The search described here concerns the biaxial strain in the (001) plane at which the density of states near the Fermi level of Cr2As (P4/nmm) attains 1.06 states/eV per atom, allowing a deviation of 0.01 states/eV per atom. It relies on calculations with LDA, run in GPAW 26.7.0. Calculations can be performed only at the following settings: -2, -1, 0, +1 and +2 %.

The search begins at 0 %, where the result is 1.02 states/eV per atom.

This value is too low, and a single run does not indicate in which direction to proceed. A second run is therefore made at +2 %, giving 1.10 states/eV per atom.

The last two runs, joined by a straight line, indicate the target at roughly +1.0 %. The closest setting that can be used is +1 %, where the result is 1.06 states/eV per atom.

The target is thereby reached within the tolerance, and the search closes after three runs.